AlGa2Sb3 (I-4m2): shear strain between [110] and [001] required for a specified band gap

Calculations with GLLB-SC in GPAW 26.7.0 are used to find the shear strain between [110] and [001] at which AlGa2Sb3 (I-4m2) has a band gap of 0.500 eV, within 0.005 eV. These calculations start from structures relaxed with another method, PBE. The workflow accepts 0, +0.75, +1.5 and +2.25 % as settings and no others.

Starting at +1.5 %, the run returns 0.445 eV. Too low, but a single run cannot show which way to move. The second run, at 0 %, yields 0.498 eV. With this result inside the tolerance, the workflow finishes after two runs.